For YS (rock salt) I look for the strain along [110] under uniaxial stress at which the Drude plasma energy comes to 6.871 eV, within 0.006 eV, using r2SCAN calculations in the unnamed plane-wave code. I can only run the calculation at -1, 0, +1 and +2 %, so I will restrict the search to these settings.

At +1 % I obtain 6.860 eV. Too low, then. I do not yet know which way to move, so I try 0 %, which gives 6.891 eV. The search stops here without success. The results for 0 % and +1 % enclose 6.871 eV, but both fall outside the tolerance. Of the two, +1 % comes closest with 6.860 eV. A linear estimate between them gives about +0.6 %.